### Selection of a crystal with a chosen effective hole mass from crystals of three elements

Which of 9 crystals of three elements has an effective hole mass of 1.39 mₑ, within 0.04 mₑ? The effective hole mass is calculated with TASK in GPAW, one candidate at a time. The crystal structures were relaxed beforehand with PBEsol.

For each candidate, the minimum direct gap is already available from previous calculations.

| candidate | structure | minimum direct gap (eV) |
|---|---|---|
| ZrCoP | half-Heusler | 2.5 |
| Al2SbAs | P3m1 | 1.6 |
| InAlSb2 | P3m1 | 1.3 |
| BaGeO3 | Amm2 | 2.5 |
| Cd6SeS5 | P3m1 | 2.2 |
| CdCO3 | R-3c | 5.7 |
| HfSiC2 | P3m1 | 2.0 |
| HfPtSi | half-Heusler | 2.9 |
| Li8TiO6 | R-3 | 4.4 |

Earlier results for crystals of three elements show that those with a larger minimum direct gap mostly have a larger effective hole mass. This guides the choice. The search starts with InAlSb2, which gives 0.19 mₑ. The value lies below the target. Next comes Li8TiO6, which has a larger minimum direct gap, namely 4.4 eV, and gives 1.38 mₑ. This crystal fulfils the condition. The search ends after two runs.